## Screening of crystals that contain oxygen by band gap

The task is to identify which of 16 crystals that contain oxygen reaches a band gap of 2.53 eV within 0.20 eV. Calculations with rVV10 in VASP treat one candidate at a time. Structural relaxation preceded these calculations and was performed with PBEsol. The mean atomic mass of each candidate is already known and is listed below.

```
candidate            mean atomic mass (u)
Tl2Pb3O5F2 (I4/mmm)                 95.70
GeO2 (P1)                           34.88
LiTaO3 (R3c)                        47.18
ZnCdC2O6 (R-3)                      29.78
TiSnSeO2 (Pmm2)                     55.51
Sr2TiFeO6 (P4/mmm)                  37.49
Cs3RbO2 (R-3m)                      86.03
TiSiO4 (P2/c)                       23.32
WO2 (P2_1/c)                        71.95
ZnCuSn2O6 (R3)                      46.23
CuAuO2 (R-3m)                       73.13
ZrRu2PbO6 (P4/mmm)                  59.66
GeO2 (P6_222)                       34.88
Ru2BiAsO6 (R3)                      58.20
SiO2 (P1)                           20.03
Mg2HfTiO6 (P4mm)                    37.10
```

Among crystals that contain oxygen, a higher mean atomic mass mostly goes with a smaller value of band gap, according to earlier results. The search makes use of this.

The calculation for SiO2, taken first, yields 5.43 eV. To bring the value down, the next candidate is TiSnSeO2, with a higher mean atomic mass of 55.51 u. Its result is 0.00 eV. A straight line through the previous two results reaches the target at a mean atomic mass of about 38.98 u. Calculating Sr2TiFeO6, the closest remaining candidate at 37.49 u, gives 0.00 eV. The result lies below the target. The search therefore moves to TiSiO4, whose mean atomic mass is lower at 23.32 u, and obtains 2.51 eV. This crystal matches the target 2.53 eV, so the search stops here after four runs.